The question: at which biaxial strain in the (0001) plane does the density of Mg2Zn4Se5S (P3m1) reach 4.41 g/cm³, within 0.01 g/cm³? We answer it with MACE-MPA-0+D3(BJ) calculations in MACE. Only -0.8, 0, +0.8 and +1.6 % can be used as settings.

At 0 %, the first run gives 4.37 g/cm³.

The value so far is too low. Since stretching a crystal usually lowers its density, the next setting is -0.8 %. It gives 4.41 g/cm³.

Close enough. The search stops after two runs.